Goal: the thickness of a hydrogen-capped film with (10-10) faces that brings the minimum direct gap of SiGe (wurtzite) to 0.87 eV, within 0.02 eV. Each run is a calculation with PBE in CP2K. The calculations can be set up at 6.8, 10.1, 13.5 and 16.9 Å, and at no other settings.

Starting at 13.5 Å, the calculation gives 0.77 eV.

The value is too low, but one point does not show the direction. I try 16.9 Å next, which gives 0.70 eV.

This made things worse, so I switch to the other side and run at 10.1 Å, which gives 0.88 eV.

This meets the target of 0.87 eV within the tolerance, which ends the search.